### Searching crystals of space group Amm2 for a target mean nearest-neighbour distance

Target: a mean nearest-neighbour distance of 2.2709 Å ± 0.0400 Å, sought among 12 crystals of space group Amm2. Each candidate is a separate PET-MAD-S 1.6 calculation in UPET. The table below gives the known mean atomic mass for every candidate.

| candidate | mean atomic mass (u) |
|---|---|
| Hf2TiNbN2 | 87.63 |
| W2Si3Ge | 87.43 |
| VTlF8 | 40.73 |
| TaWSi2Ge2 | 94.37 |
| PdPtGe | 124.71 |
| MgZn3O4 | 35.56 |
| MgCd2HgTe4 | 120.01 |
| MgCd3Te4 | 108.99 |
| ZrNbSi4 | 49.41 |
| Ga4In4TeSe6S | 85.73 |
| AlGa3Sb4 | 90.40 |
| LiNbO3 | 29.57 |

Earlier results for crystals of space group Amm2 show that those with a higher mean atomic mass mostly have a larger mean nearest-neighbour distance, and this guided the choice of candidates.

The search begins with VTlF8, whose mean nearest-neighbour distance comes out at 1.9020 Å. The value is below the target, so Ga4In4TeSe6S is chosen for its higher mean atomic mass of 85.73 u. Its result is 2.5920 Å. As the result exceeds the target, the next candidate has a lower mean atomic mass. ZrNbSi4 (49.41 u) yields 2.5394 Å. The search was closed at this point. Its rule, together with the values found so far, narrows the mean atomic mass of the crystal sought to between 40.73 u and 49.41 u. None of the candidates still untried lies within that range, and the closest result remains ZrNbSi4's, at 2.5394 Å.